Screening crystals of space group P3m1 that contain oxygen by minimum direct gap

Which of these 8 crystals of space group P3m1 that contain oxygen reaches a minimum direct gap of 1.023 eV? A miss of up to 0.090 eV is allowed. We compute the minimum direct gap of one candidate after another, using LDA in FLEUR MaX-R8.1. Structural relaxation was done first, with PBE+D3(BJ), not with the method used for the values here. The mean atomic mass is already known for every candidate. It is listed below.

```
candidate  mean atomic mass (u)
ScInO3                    41.55
YAlO3                     32.78
YScO3                     36.37
ScAlO3                    23.99
ScGaO3                    32.54
AlBiO3                    56.79
BaGeCO                    59.49
SrGeCO                    47.06
```

Among crystals of space group P3m1 that contain oxygen, a higher mean atomic mass mostly goes with a smaller minimum direct gap. We use this to choose the next candidate.

1. We begin with ScAlO3. It gives 3.507 eV.
2. That is too high. So we pick a crystal with a higher mean atomic mass: AlBiO3, whose mean atomic mass is 56.79 u. It gives 1.721 eV.
3. This is above the target. Next comes BaGeCO, whose mean atomic mass is higher: 59.49 u. It gives 1.001 eV.

So this crystal is the one sought. We stop here.